The question here is at which strain along [110] under uniaxial stress the volume per atom of InCuSe2 (I-42d) reaches 26.23 Å³, within 0.02 Å³. Calculations with PBE in SIESTA 5.4.2 answer it. One thing to be aware of is that the setting cannot be varied freely. Runs are possible at 0, +1.5, +3 and +4.5 % and at no other values.

Starting at 0 %, the value is 25.87 Å³.
The current result is too low, and stretching a crystal usually gives it more volume. Putting those two together, the next setting to try was +3 %. It gave 26.13 Å³.
From the last two runs, a linear estimate gives about +4.2 %. Taking the nearest available setting, +4.5 %, the result is 26.24 Å³.
Since this is within the tolerance, the search is finished, with three runs in total.